I searched 12 crystals that contain sulfur for one with a mean nearest-neighbour distance of 2.3235 Å, allowing 0.0100 Å either way. The mean nearest-neighbour distance of each candidate came from a separate rev-vdW-DF2 calculation in VASP 6.6.1. The table below gives the mean atomic mass of each candidate, which was known in advance.

| candidate | mean atomic mass (u) |
|---|---|
| TiPtS4 (P2/m) | 61.86 |
| NbTeS (P-6m2) | 84.19 |
| Ge2SeS (Cc) | 64.07 |
| NbFeS4 (Pm) | 46.17 |
| Fe3Cu3Se5S (P3m1) | 65.42 |
| Ni2SI2O (Pmm2) | 69.87 |
| HfTaTe2S2 (P2/m) | 113.13 |
| CrS2 (Fd-3m) | 38.71 |
| WSnS4 (P2/m) | 71.80 |
| W2MoSe2S4 (Cm) | 83.31 |
| GaSb3Te2Se2S2 (Cm) | 91.23 |
| Mn2TlS2 (I4/mmm) | 75.68 |

The choice is guided by earlier results for crystals that contain sulfur: in those, a higher mean atomic mass mostly came with a larger mean nearest-neighbour distance.

1. Starting with WSnS4, the calculated mean nearest-neighbour distance is 2.4457 Å.
2. That is too high, so the next candidate should have a lower mean atomic mass: NbFeS4, with a mean atomic mass of 46.17 u. It gives 2.3268 Å.

This crystal is the answer, since its result is within the tolerance of the target.